Target strain normal to the plane for NbW2MoSi8 (Cmmm): search over biaxial strain in the (100) plane

The biaxial strain in the (100) plane is sought at which NbW2MoSi8 (Cmmm) has a strain normal to the plane of -0.54 %, to within 0.10 %. The strain normal to the plane is calculated with PET-OMat-S using UPET. Runs can be performed at -3, -1.5, +1.5 and +3 %, and at no other setting.

The search starts at +3 %, with a result of -1.02 %. It is known that a crystal that is stretched in a plane usually gets thinner across it. As the value was too low, the search moved to -1.5 %, and the result was 0.51 %. A straight line through the last two runs reaches the target at about +1.6 %. The nearest available setting is +1.5 %, which gives -0.51 %. The deviation from the target is within the tolerance. The search therefore ends.